Task: find the share of Cu replaced by Co at which the lattice parameter a of Cu (fcc) reaches 3.529 Å, within 0.010 Å. Each run calculates the lattice parameter a with PBEsol in GPAW. The available settings are 0, 25, 75 and 100 %. Runs at other settings are not possible.

A first run at 25 % yields 3.552 Å.
This is too high, and one run does not show which way to go, so a second run is made at 0 %. It gives 3.572 Å.
Drawing a straight line through the last two runs puts the target at about 54 %. The run at 75 %, nearest to it, gives 3.504 Å.
The results for 25 % and 75 % bracket 3.529 Å, and no setting lies between them. Both miss the tolerance. 25 % is the closer, at 3.552 Å. A straight line through the two results crosses the target at about 49 %.